### Screening crystals of three elements by mean nearest-neighbour distance

We searched 13 crystals of three elements for a mean nearest-neighbour distance of 2.47 Å within 0.03 Å, running PBE in CP2K on one candidate at a time.

Each candidate's mean atomic mass, known beforehand, is listed here.

| candidate | mean atomic mass (u) |
|---|---|
| NbMoN2 (P-6m2) | 54.22 |
| RuMoSi (half-Heusler) | 75.03 |
| LiPbAs (P4_2/mmc) | 96.35 |
| HfSi2Ge3 (P3m1) | 75.42 |
| Ni2PtSi6 (P-3m1) | 53.44 |
| Cd2SnF6 (I4/mmm) | 50.84 |
| Na4MgAu (I422) | 52.21 |
| TaGaO4 (Cmc2_1) | 52.44 |
| CuSn5O6 (Cm) | 62.76 |
| Mg4TiN4 (P-43m) | 22.35 |
| MoSiGe (P4/mmm) | 65.55 |
| Nb3Te5Se (Cm) | 110.63 |
| CrP2O6 (P-31m) | 23.33 |

The choice was guided by earlier results for crystals of three elements: a higher mean atomic mass mostly went with a larger mean nearest-neighbour distance.

For the first candidate, CuSn5O6, the mean nearest-neighbour distance came out as 2.14 Å. This was too low, so the next candidate had a higher mean atomic mass: HfSi2Ge3, at 75.42 u. It gave 2.47 Å. This was the crystal the search had been looking for, found after two runs.